The task is to find the biaxial strain in the (001) plane that brings the minimum direct gap of ZrHf3O8 (P1) to 4.810 eV, within 0.006 eV. Each run is a calculation with SCAN in VASP. Before these calculations, all structures were relaxed with r2SCAN. The choice of setting is limited. A run can be made at -1.5, -0.75, 0, +0.75 and +1.5 % only.

The first run, at 0 %, gives 4.845 eV.

The value is above the target. The direction to move is not yet known, so we try +0.75 %. The result is 4.810 eV. This is within the tolerance. No further run is needed.